## Value of the biaxial strain in the (001) plane for a chosen density in PtSn4 (Ccce)

Calculations with PET-MAD-S 1.6 in UPET are used to find the biaxial strain in the (001) plane that brings the density of PtSn4 (Ccce) to 9.542 g/cm³, within 0.020 g/cm³. Calculations are available only at the following settings: -3.6, -2.4, -1.2 and 0 %.

Starting at 0 %, the value comes out as 9.260 g/cm³. The result is too low, and because stretching a crystal usually lowers its density, the next setting is −2.4 %. It yields 9.554 g/cm³.

The value falls inside the tolerance around the target, 9.542 g/cm³, and the search ends. An interpolation between the runs gives about −2.30 % for exactly 9.542 g/cm³.